## Matching a target substitution energy within point defects in crystals that contain nitrogen

The question is which of 12 point defects in crystals that contain nitrogen has a substitution energy of −2.9 eV, within 0.3 eV. The substitution energy is calculated with MACE-MPA-0 in MACE, one candidate at a time.

Values of the change in volume per atom from earlier calculations are available for all candidates and are shown below.

<table>
<tr><th>candidate</th><th>crystal structure</th><th>defect</th><th>change in volume (%)</th></tr>
<tr><td>Ti4BS2N</td><td>P-3m1</td><td>As-doped, cell of 32 atoms</td><td>3.70</td></tr>
<tr><td>CrMo3N4</td><td>P-6m2</td><td>Mn-doped, cell of 32 atoms</td><td>−0.16</td></tr>
<tr><td>Ga3AlN4</td><td>Pm</td><td>Pb-doped, cell of 32 atoms</td><td>3.66</td></tr>
<tr><td>Ge3N4</td><td>Fd-3m</td><td>Al-doped, cell of 28 atoms</td><td>−0.72</td></tr>
<tr><td>AlGa3In4N8</td><td>P3m1</td><td>Sn-doped, cell of 48 atoms</td><td>−0.15</td></tr>
<tr><td>Sc2InN3</td><td>Amm2</td><td>Pb-doped, cell of 24 atoms</td><td>1.97</td></tr>
<tr><td>ZrTi4N5</td><td>R-3m</td><td>B-doped, cell of 40 atoms</td><td>0.81</td></tr>
<tr><td>Li5NCl2</td><td>R-3m</td><td>O-doped, cell of 32 atoms</td><td>−1.23</td></tr>
<tr><td>Cu2NF</td><td>P-4m2</td><td>O-doped, cell of 32 atoms</td><td>0.44</td></tr>
<tr><td>NbN</td><td>WC type</td><td>Cu-doped, cell of 36 atoms</td><td>−0.33</td></tr>
<tr><td>ScAlInN3</td><td>P3m1</td><td>Sn-doped, cell of 24 atoms</td><td>−0.38</td></tr>
<tr><td>ZrHfTiN3</td><td>P3m1</td><td>As-doped, cell of 24 atoms</td><td>5.42</td></tr>
</table>

Earlier results for point defects in crystals that contain nitrogen show that those with a larger change in volume per atom mostly have a higher substitution energy, and this guides the choice of candidates.

1. Starting with Mn-doped CrMo3N4, the calculation gives 0.4 eV.
2. Since the result lies above the target, the next candidate should have a smaller change in volume per atom. The crystal O-doped Li5NCl2, with −1.23 %, gives −3.6 eV.
3. A straight line through the last two results puts the target at a change in volume per atom of about −1.04 %. Of the candidates left, Al-doped Ge3N4 comes nearest, at −0.72 %, and gives −2.8 eV.

This meets the target of −2.9 eV within the tolerance, so this crystal is the match, after three runs.